**Matching a target band gap within crystals that contain oxygen**

I search 9 crystals that contain oxygen for a band gap of 2.62 eV ± 0.20 eV, calculating one candidate after another with PBE0@PBE in GPAW 26.7.0. The geometries come from an earlier relaxation with PBEsol. For guidance, here is the mean atomic mass of each candidate, known beforehand.

| candidate | structure | mean atomic mass (u) |
|---|---|---|
| ZrHfSiGeO8 | I-4m2 | 41.5 |
| Sr2CaWO6 | Pmmn | 49.5 |
| BaZrAl2O6 | P4/mmm | 37.9 |
| Zr2SiGeO8 | P3m1 | 34.3 |
| Ca2AlSbO6 | Fm-3m | 32.5 |
| Li6NbAsO8 | P2 | 21.1 |
| Li8ZrO6 | R-3 | 16.2 |
| TaBiSe2O2 | Pm | 96.6 |
| Sr2PbO4 | Pbam | 63.8 |

Guide for the choice: in earlier results for crystals that contain oxygen, crystals with a higher mean atomic mass have mostly had a smaller band gap.

First, Zr2SiGeO8: 6.38 eV.

Too high. I pick Sr2PbO4, with a higher mean atomic mass of 63.8 u, and get 3.32 eV.

The result is above the target. Next is TaBiSe2O2, whose mean atomic mass is higher at 96.6 u. It gives 2.52 eV.

That puts it within the tolerance of the target, so this is the crystal sought, found after three runs.